### Screening films with (111) faces for a chosen work function

I go through 10 films with (111) faces one by one, calculating the work function with PBE in Quantum ESPRESSO, until one is within 0.08 eV of 4.96 eV. Earlier calculations give the following mean nearest-neighbour distance for the candidates:

```
candidate,crystal structure,film,mean nearest-neighbour distance (Å)
LiCd(111),Fd-3m,15.5 Å,2.85
Ag3Au(111),Cu3Au type,7.2 Å,2.92
Ni3Pd(111),Cu3Au type,4.2 Å,2.48
La3In(111),–,"9 Å, In at the surface",3.44
InMo6(111),–,"13 Å, In at the surface",2.67
Ru(111),fcc,13.2 Å,2.64
FeNi3(111),Cu3Au type,8.2 Å,2.45
Al3CdPd2(111),–,"14 Å, Cd at the surface",2.58
Fe3Pt(111),Cu3Au type,6.5 Å,2.63
Zr2Ir3Ru3(111),–,"9 Å, Ru at the surface",2.73
```

I go by a trend from earlier results for films with (111) faces: the ones with a larger mean nearest-neighbour distance mostly have a smaller work function.

I begin with LiCd(111) and get 3.10 eV.

Since the value is too low, I pick FeNi3(111), whose mean nearest-neighbour distance is smaller at 2.45 Å. Result: 5.01 eV.

This crystal meets the target of 4.96 eV, and the search is over.